We search among 9 crystals that contain zinc for one with an effective electron mass of 0.16 mₑ within 0.01 mₑ, computing one candidate after the other with PBEsol in VASP 6.6.1.

Earlier calculations supply the band gap for all candidates. We list them in the table below.

| candidate | structure | band gap (eV) |
|---|---|---|
| ZnAl2SiAs4 | I-42m | 1.2 |
| ZnCd5SeS5 | P2 | 1.0 |
| ZnCd9Hg2S12 | Cm | 0.8 |
| ZnAlSbTe | R3m | 1.1 |
| Mg3ZnCd2Se6 | P1 | 1.5 |
| Zn3In3As2PTe3 | Cm | 0.3 |
| Zn6CdHgS8 | P3m1 | 0.8 |
| Zn4Si2GeSnO12 | R3 | 2.6 |
| Mg4Zn2CdHgS8 | Cm | 1.6 |

For crystals that contain zinc, earlier results link a larger band gap mostly to a larger effective electron mass. We pick candidates with this in mind.

Mg3ZnCd2Se6 comes first. Its effective electron mass is 0.13 mₑ.

Too low, so we turn to a larger band gap and pick Mg4Zn2CdHgS8 (1.6 eV). The result is 0.17 mₑ.

With this the target 0.16 mₑ is reached, and this crystal is our answer. The search uses two runs.